# Determination of the share of Sb replaced by As required for a target formation energy in Al8In2Sb5P5 (Cm)

The share of Sb replaced by As at which the formation energy of Al8In2Sb5P5 (Cm) reaches -0.39 eV/atom, within 0.01 eV/atom, was determined from r2SCAN calculations performed with VASP. The available settings are restricted to 0, 20, 60, 80 and 100 %.

A first run at 80 % gave -0.56 eV/atom. The first result is below the target, so a second point at 60 % was calculated to find the direction of change. A value of -0.51 eV/atom was obtained. A linear estimate from the previous two runs suggests 12 %. Accordingly, 20 % was chosen as the nearest available setting, yielding -0.43 eV/atom. From a straight line through the two most recent points, the target is expected at about 0 %. The run at 0 %, the nearest available setting, yielded -0.39 eV/atom. This result agrees with the target within the tolerance, so that no further runs were required.